Let's find which of 11 crystals that contain antimony reaches a band gap of 0.233 eV, within 0.030 eV. The band gap of each candidate comes from WC in ABINIT, one at a time. The structures weren't relaxed again. They had been relaxed with PBEsol before. For each candidate the mean atomic mass is already available, as listed below.

| candidate | mean atomic mass (u) |
|---|---|
| Sr3SbN (Pm-3m) | 79.73 |
| Mg3Sb2 (P-3m1) | 63.29 |
| In2SbP (R3m) | 95.59 |
| In4SbAs2P (Cm) | 95.23 |
| Mg3SbAs (P2/m) | 53.92 |
| Mg3SbH3 (Pm-3m) | 28.24 |
| Al4Sb3As (P3m1) | 68.52 |
| AlGa3SbAs2P (Pm) | 67.34 |
| AlGa3Sb2As2 (Cm) | 78.69 |
| AlCdSbS4 (I-4) | 55.63 |
| InAlSb2 (P-4m2) | 96.33 |

Earlier results for crystals that contain antimony show that those with a higher mean atomic mass mostly have a smaller band gap. That gives us a way to choose the next candidate.

So we try AlGa3SbAs2P first, and the band gap is 0.374 eV. Since that's too high, we look for a higher mean atomic mass. For AlGa3Sb2As2 the mean atomic mass is 78.69 u, and the result is 0.000 eV. A straight line through the last two results puts the target at a mean atomic mass of about 71.62 u. Of the crystals left, Al4Sb3As comes nearest with 68.52 u, and it gives 0.231 eV. That is within the tolerance, so this crystal is the one we were looking for, found after three runs.